I have 11 crystals of space group Cmmm to choose from, and I want one with a band gap of 0.498 eV within 0.090 eV. I compute the band gap for one candidate at a time, with PBEsol in Elk. I did not relax the structures in this step. They come from an earlier relaxation with PBE. Here is the mean atomic mass of every candidate, known in advance.

| candidate | mean atomic mass (u) |
|---|---|
| SnTeO4 | 52 |
| GeSnO4 | 43 |
| TiSiO4 | 23 |
| NbGaO4 | 38 |
| Ge3SnS4 | 58 |
| NbW5 | 169 |
| TaNb | 137 |
| Mg3ZnO4 | 25 |
| YNbO4 | 41 |
| MoSi | 62 |
| TiWO4 | 49 |

I used a trend from earlier results for crystals of space group Cmmm. Those with a higher mean atomic mass mostly have a smaller band gap. The first candidate is TaNb, with a band gap of 0.000 eV. The value is below the target. I therefore chose MoSi, with its lower mean atomic mass of 62 u, and got 0.000 eV. Since the result is too low, I moved to YNbO4, whose mean atomic mass is lower at 41 u. The result is 2.224 eV. A straight line through the last two results puts the target at a mean atomic mass of about 57 u. Of the remaining candidates, Ge3SnS4 comes nearest (58 u), and it gives 0.000 eV. Drawing a straight line through the two latest results suggests a mean atomic mass of roughly 54 u. The closest remaining crystal is SnTeO4, at 52 u, which yields 0.537 eV. This is the crystal I was looking for, so the search ends after five runs.